Locating a prescribed elastic constant C12 among crystals that contain titanium

A search was undertaken among 9 crystals that contain titanium for an elastic constant C12 of 67.9 GPa, within 3.0 GPa. Candidates are treated individually, with PET-MAD-S 1.6 in UPET 0.3.1.

The mean nearest-neighbour distance of each candidate is known from earlier calculations and is listed below.

```
candidate   structure  mean nearest-neighbour distance (Å)
SrTiZn6Ge3        P-6                                2.596
TiMoC            P31m                                2.114
Ti2Al12WMo     I4/mmm                                2.668
Ti5W3C4           R3m                                2.104
TiAl2Rh          P3m1                                2.618
TiRuGe         P4/nmm                                2.580
TiCu2HgTe4      I-42m                                2.624
TiNbAlC        P6_3mc                                2.313
Hf2TiC3         P-3m1                                2.260
```

Within crystals that contain titanium, earlier results suggest that the elastic constant C12 is mostly lower where the mean nearest-neighbour distance is larger. The candidates are chosen with this in mind. The search started from TiRuGe, for which the calculated elastic constant C12 is 98.5 GPa. Since the value exceeds the target, the next candidate was chosen with a larger mean nearest-neighbour distance. This is Ti2Al12WMo, at 2.668 Å, and the result was 25.1 GPa. A linear estimate from the last two results suggests a mean nearest-neighbour distance of roughly 2.617 Å. The closest remaining candidate is TiAl2Rh, with 2.618 Å, whose calculation yielded 59.0 GPa. From a linear estimate through the last two points, a mean nearest-neighbour distance of about 2.605 Å is expected to meet the target. SrTiZn6Ge3, with 2.596 Å, lies closest, and it gave 65.8 GPa. As this agrees with the target of 67.9 GPa, the crystal in question is the one sought, found after four runs.